**Which biaxial strain in its plane gives the target minimum direct gap in WMoS4 (single layer)**

Which biaxial strain in its plane gives WMoS4 (single layer) a minimum direct gap of 1.669 eV, within 0.010 eV? This is found by calculation, with PBEsol in VASP. Runs are possible only at 0, +0.75, +1.5 and +2.25 %.

The first run, at 0 %, gives 1.819 eV. +0.75 % comes next and gives 1.747 eV. The opening run, made at the end of the range, came out too high, which left only one direction to search. The last two runs, joined by a straight line, point to about +1.56 %. The run is made at +1.5 %, the nearest setting, and gives 1.667 eV. That is within the tolerance, so the search ends here.